Calculations with r2SCAN in VASP are used to answer one question: at which biaxial strain in its plane does Mo2Se3S (single layer) reach an effective electron mass of 0.460 mₑ, within 0.004 mₑ? Only a fixed set of settings can be run: -0.8, 0, +0.8 and +1.6 %.

Our first run is at 0 %. It yields 0.488 mₑ.

The result is too high, but one point alone does not show the direction. A second run at +0.8 % gives 0.461 mₑ. This meets the target of 0.460 mₑ within the tolerance. The search took two runs.